# A crystal with a given density among crystals that contain bromine

Search over 11 crystals that contain bromine for a density of 3.061 g/cm³ within 0.200 g/cm³. Method: PBE in VASP, one candidate per run.

Each candidate's mean atomic mass is known beforehand and given below.

\begin{tabular}{lrr}
\hline
candidate & structure & mean atomic mass (u) \\
\hline
KBr & R3m & 59.5 \\
KLiBr2 & R-3m & 51.5 \\
CdBr6 & Im-3m & 84.5 \\
Mg3Br & P6\_3/mmc & 38.2 \\
Tl2Br & R-3m & 162.9 \\
CsMg2Br2 & P6/mmm & 68.3 \\
KBr & zinc blende & 59.5 \\
HfBr & P4/mmm & 129.2 \\
PbHBrO & Pnma & 76.0 \\
TaH3Br & Pm-3m & 52.8 \\
ScBr & WC type & 62.4 \\
\hline
\end{tabular}

For crystals that contain bromine, earlier results link a higher mean atomic mass mostly to a higher density. The next candidate is picked accordingly.

Start with Mg3Br: 2.214 g/cm³. Too low. Next is KLiBr2, whose mean atomic mass is higher (51.5 u). Result: 2.991 g/cm³. So this crystal is the one sought.